Finding the thickness of a film with (010) faces that gives ZrTa (Cmmm) a target surface energy

We search for the thickness of a film with (010) faces that sets the surface energy of ZrTa (Cmmm) to 1.93 J/m² within 0.01 J/m². Each run uses r2SCAN+D3(BJ)-ATM+SOC in the unnamed plane-wave code. Calculations are available only at 7.2, 9.5, 11.9 and 14.3 Å.

At 7.2 Å, the first calculation yields 1.98 J/m². A value that is too high results from the first, extreme setting. Only the settings on one side stay in play. 9.5 Å follows and gives 1.93 J/m². With this result inside the tolerance, the search stops.